Calculations with SevenNet-0+D3(BJ) in SevenNet are run on one candidate at a time to find which of 12 crystals of space group C2/m has a shear modulus of 47.6 GPa, within 2.0 GPa. The following table lists the candidates together with their mean nearest-neighbour distance, which earlier calculations had already provided.

| candidate | mean nearest-neighbour distance (Å) |
|---|---|
| MgZnCl4 | 2.468 |
| Ga2O3 | 1.878 |
| Sr2ScTaO6 | 2.112 |
| Sr3Ca2O5 | 2.446 |
| ZnCdBr4 | 2.669 |
| BiBr3 | 2.885 |
| Sr2SnPbO6 | 2.174 |
| CaCdCl4 | 2.676 |
| LuAlSi2O7 | 1.703 |
| Sr2ZnTeO6 | 2.072 |
| ScInCu2O4 | 1.919 |
| Bi4Se3S3 | 2.814 |

Earlier results for crystals of space group C2/m show that those with a larger mean nearest-neighbour distance mostly have a lower shear modulus, and this guided the choice of candidates.

The first candidate is ZnCdBr4, which gives 8.9 GPa. Being below the target, this calls for a smaller mean nearest-neighbour distance. The next candidate is therefore Ga2O3, whose mean nearest-neighbour distance of 1.878 Å leads to 64.3 GPa. Drawing a straight line through the two most recent results places the target near a mean nearest-neighbour distance of 2.116 Å. The nearest remaining candidate is Sr2ScTaO6 (2.112 Å), which yields 46.9 GPa. This crystal is the one that was looked for, and the search stopped here.